Tuning the density of Ga6Sb3As2P (Pm) by strain along [001] under uniaxial stress

Here we look for the strain along [001] under uniaxial stress at which the density of Ga6Sb3As2P (Pm) equals 5.334 g/cm³, within 0.004 g/cm³, based on PET-MAD-S 1.6 calculations in UPET. Runs are available only at the following settings: -1.5, -0.75, 0, +0.75 and +1.5 %.

The search starts at +1.5 %, which gives 5.247 g/cm³. The value so far is too low. Since stretching a crystal usually lowers its density, the next setting to try is +0.75 %, and it gives 5.269 g/cm³. Drawing a straight line through the last two results puts the target near -1.47 %. The closest setting on offer is -1.5 %, and it gives 5.335 g/cm³. That falls within the tolerance, which completes the search in three runs.